Goal of this workflow: a minimum optical phonon frequency of 114 cm⁻¹ (within 1 cm⁻¹) for Si3Ge (P-4m2), reached by adjusting the biaxial strain in the (001) plane. Each run is a PET-OMat-S calculation in UPET. Calculations are possible at -4.5, -3, -1.5 and 0 %, and at no other settings.

We start at 0 % and get 128 cm⁻¹.

With the first run at the end of the range already too high, every remaining candidate lies on one side. The workflow picks -3 % and obtains 119 cm⁻¹.

Going by a straight line through the two latest results, the target should be at roughly -4.7 %. So we take -4.5 %, the nearest available, and obtain 114 cm⁻¹.

That is close enough to 114 cm⁻¹, and the search ends after three runs.